# Strain along [11-20] under uniaxial stress as a route to a target minimum direct gap in W2SeS3 (P3m1)

The aim is to find the strain along [11-20] under uniaxial stress at which W2SeS3 (P3m1) has a minimum direct gap of 1.246 eV, within 0.009 eV. Each run is a PBE calculation in CP2K 2026.2. Before these calculations, the structures had been relaxed with PBE+D3(BJ). The search is limited to the settings 0, +1, +2 and +3 %, since runs are possible there and nowhere else.

Starting at 0 %, the calculation gives 1.425 eV. The result of the first run, taken at an end of the available settings, is too high. This leaves the settings on one side only. With +1 %, the calculation gives 1.367 eV. Drawing a straight line through the last two results puts the target near +3.1 %. The next run is at +3 %, the nearest setting available, and gives 1.248 eV. That lies within the tolerance around the target of 1.246 eV. The search stops here.